### Selecting from films with (111) faces by work function

Exercise: which of 13 films with (111) faces has a work function of 5.25 eV, within 0.06 eV? The work function is calculated one candidate at a time with LDA in VASP.

Values of mean nearest-neighbour distance for the candidates, known from earlier calculations, are given in the table.

| candidate | crystal structure | film | mean nearest-neighbour distance (Å) |
|---|---|---|---|
| In4Au3Si2(111) | – | 11 Å, Si at the surface | 2.78 |
| Ni5Ru2(111) | – | 14 Å, Ru at the surface | 2.42 |
| Mg9CdBi2(111) | – | 8 Å, Bi at the surface | 3.05 |
| Al3Co(111) | – | 11 Å, Al at the surface | 2.53 |
| CoSi2(111) | fluorite | 6.1 Å | 2.26 |
| Cu2Au3(111) | – | 12 Å, Cu at the surface | 2.64 |
| RhRu2(111) | – | 13 Å, Rh at the surface | 2.62 |
| NiSi2(111) | fluorite | 12.4 Å | 2.30 |
| W(111) | bcc | 7.4 Å | 2.56 |
| LuYMg6(111) | – | 10 Å, Y at the surface | 3.10 |
| Sn(111) | fcc | 8.2 Å | 3.15 |
| LuMg6Sc(111) | – | 10 Å, Sc at the surface | 3.06 |
| Al9In6Co5(111) | – | 11 Å, In at the surface | 2.52 |

The choice is guided by a trend seen in earlier results for films with (111) faces: a larger mean nearest-neighbour distance mostly comes with a smaller work function. The first run concerns LuYMg6(111) and gives 3.65 eV. This is too low, so a crystal with a smaller mean nearest-neighbour distance is tried next: NiSi2(111), whose mean nearest-neighbour distance is 2.30 Å. It gives 4.69 eV. The result is below target, so a smaller mean nearest-neighbour distance is called for. CoSi2(111) has 2.26 Å and comes out at 5.28 eV. This is the required crystal. The search took three runs.